Which of 14 crystals that contain indium has a band gap of 0.84 eV, within 0.07 eV? The band gap is calculated with revPBE in SIESTA 5.4.2, one candidate at a time. Relaxation of the structures was done earlier, using PBE.

The table below gives the mean atomic mass of each candidate, known in advance.

| candidate | mean atomic mass (u) |
|---|---|
| Sc7InN8 (R-3m) | 33.8 |
| TiIn2MoO6 (P4/mmm) | 46.9 |
| Sc2GaIn3N6 (P4mm) | 49.0 |
| Sc2AlIn2N5 (R3m) | 41.7 |
| Sc4AlIn2N7 (Imm2) | 38.2 |
| Ga3InSb4 (Pm) | 101.4 |
| GaIn6Sb7 (R3m) | 115.1 |
| Zn2Al3InO8 (Cm) | 32.5 |
| Sc2InN3 (C2/m) | 41.1 |
| Y2InBN4 (Cm) | 44.9 |
| In3Pt2 (P-3m1) | 146.9 |
| InB3Sb4 (Pm) | 79.3 |
| In2Cu3Rh3 (R-3m) | 91.1 |
| AlGa6InN8 (P-42m) | 42.0 |

For crystals that contain indium, earlier results show that the band gap is mostly smaller where the mean atomic mass is higher. This helps in choosing which candidate to try.

First comes AlGa6InN8, with a band gap of 1.55 eV. Too high. The search moves to a higher mean atomic mass and takes InB3Sb4 (79.3 u). Its result is 0.00 eV. Joining the last two results by a straight line suggests a mean atomic mass of about 59.1 u. Sc2GaIn3N6, at 49.0 u, is the nearest remaining candidate and gives 0.15 eV. The value lies below the target, so the next candidate needs a lower mean atomic mass. Y2InBN4, with 44.9 u, gives 0.35 eV. The search ends without a match. Based on the results so far and the rule that guided the search, the wanted crystal should have a mean atomic mass between 42.0 u and 44.9 u. None of the untried candidates falls in that range. The closest result was that of Y2InBN4, at 0.35 eV.